An effective electron mass of 0.51 mₑ, to within 0.03 mₑ, is wanted from among 12 crystals that contain aluminium. The effective electron mass is worked out in CP2K 2026.2 with rev-vdW-DF2, one crystal at a time. The structures used here were relaxed in advance at the PBEsol level.

Each candidate has a known band gap from earlier calculations. They are as follows.

| candidate | structure | band gap (eV) |
|---|---|---|
| Al2Ga9InN12 | Cm | 1.951 |
| ScAlP2 | P3m1 | 1.619 |
| Rb2Al2Sb2O7 | P-3m1 | 3.493 |
| AlGa9In2N12 | Cm | 1.486 |
| HfAl2PbO6 | P4/mmm | 2.243 |
| GaAlP2 | P3m1 | 1.470 |
| Al2Ga2SbAs2P | Cm | 0.501 |
| Y2ScAlGa4N8 | C2/m | 1.338 |
| YSc2Al2N5 | Immm | 0.510 |
| Ta3Al3N8 | Pm | 2.032 |
| AlGaIn3P5 | Imm2 | 1.079 |
| AlGa3SbAs2P | Cm | 0.353 |

Earlier results suggest a rule for crystals that contain aluminium. Those with a larger band gap mostly show a larger effective electron mass, and the next candidate is picked accordingly.

1. The search starts with YSc2Al2N5, whose effective electron mass comes out at 0.32 mₑ.
2. That is too low, so next comes a crystal with a larger band gap: AlGaIn3P5, at 1.079 eV. It gives 0.10 mₑ.
3. Against the rule of thumb, AlGaIn3P5 ends up further from the target. Clearly band gap is not the only factor. The search goes on. Since the value is too low, HfAl2PbO6 is chosen for its larger band gap of 2.243 eV. Its result is 0.52 mₑ.

This crystal is the one sought. The search is complete after three runs.